Finding the right mean nearest-neighbour distance among crystals of three elements

The goal was to find, among 12 crystals of three elements, a crystal with a mean nearest-neighbour distance of 2.536 Å, give or take 0.020 Å. Candidates were calculated one by one with PBE in VASP.

The table gives the mean atomic mass of each candidate, known in advance.

| candidate | structure | mean atomic mass (u) |
|---|---|---|
| Al6CoAu | P-6m2 | 52.2 |
| AlGa2As3 | Imm2 | 65.2 |
| TiNbCo6 | P4/mmm | 61.8 |
| PbB2C2 | I4/mcm | 50.6 |
| MgNi3B | Pm-3m | 42.2 |
| Si2GeC | P6_3mc | 35.2 |
| AuSbS2 | C2/m | 95.7 |
| HgSbO2 | R-3m | 88.6 |
| NaZnH3 | cubic perovskite | 18.3 |
| InHgO | Cmme | 110.5 |
| ScGaAs2 | P3m1 | 66.1 |
| Co3RuSi8 | R-3m | 41.9 |

This rule held for crystals of three elements in earlier results: those with a higher mean atomic mass mostly had a larger mean nearest-neighbour distance. It shaped the order of the search. The calculation for NaZnH3, the first candidate, gave 1.995 Å. The value was too low, pointing to a higher mean atomic mass. The next candidate, ScGaAs2 with 66.1 u, gave 2.539 Å. This crystal met the target, and the search ended there.